Tuning the mean nearest-neighbour distance of GaInSb2 (Cm) by share of In replaced by Al

Target: a mean nearest-neighbour distance of 2.6589 Å for GaInSb2 (Cm), within 0.0030 Å. The setting varied is share of In replaced by Al, and the mean nearest-neighbour distance is calculated with PBEsol using VASP 6.6.1. Runs are available only at 0, 25, 50, 75 and 100 %.

The first run, at 50 %, gives 2.6708 Å. Too high. With only one point the direction is unclear, so 75 % was tried next, giving 2.6593 Å. Since this is within tolerance, the search ends after two runs.